At which strain along [010] under uniaxial stress does the maximum zone-centre phonon frequency without LO shift of GeSnO4 (Cmmm) reach 726 cm⁻¹, within 2 cm⁻¹? We answer this with PBE+D3 calculations in CP2K. No setting other than -1.2, 0, +1.2 and +2.4 % can be sampled.

At +2.4 %, the initial calculation yields 715 cm⁻¹. The opening run at the edge of the range produced a value that is too low. With one side excluded, the search continues at 0 %, which yields 739 cm⁻¹. Linear estimation from the two latest runs gives about +1.3 %. The nearest available setting is +1.2 %, which returns 726 cm⁻¹. The search is complete after three runs, since this value matches the target within the tolerance.